# MoS2 (P6_3/mmc): band gap as a function of biaxial strain in the (0001) plane

The question is at which biaxial strain in the (0001) plane the band gap of MoS2 (P6_3/mmc) reaches 0.66 eV, within 0.01 eV. Calculations with LDA in FLEUR MaX-R8.1 answer it. These calculations start from structures relaxed with PBE+D3(BJ). Only the settings -3, -1.5, 0, +1.5 and +3 % are available for runs.

The search starts at 0 %. The value there is 0.69 eV. The target is lower. With one run only, the way to go is unclear. The next run is at -3 %. It gives 0.78 eV. The last two runs define a straight line. It meets the target at about +1.0 %. At +1.5 %, the nearest setting, the value is 0.66 eV. This is close enough to the target. No further runs are needed.